Target density for TiNbMoSi6 (P2): a search over the biaxial strain in the (001) plane

The aim here is to find the biaxial strain in the (001) plane that gives TiNbMoSi6 (P2) a density of 5.26 g/cm³ within 0.02 g/cm³. All calculations were done with WC in SIESTA. Only -1.2, 0, +1.2 and +2.4 % can be used as settings.

At +2.4 %, the first calculation yields 5.16 g/cm³.

I found the value to be too low. As stretching a crystal usually lowers its density, the next setting to try was 0 %, and it gave 5.36 g/cm³.

A linear estimate from the last two points gives about +1.2 %, so I chose the nearest available setting, +1.2 %. This yields 5.26 g/cm³.

That is close enough to the target of 5.26 g/cm³, and no further runs were needed.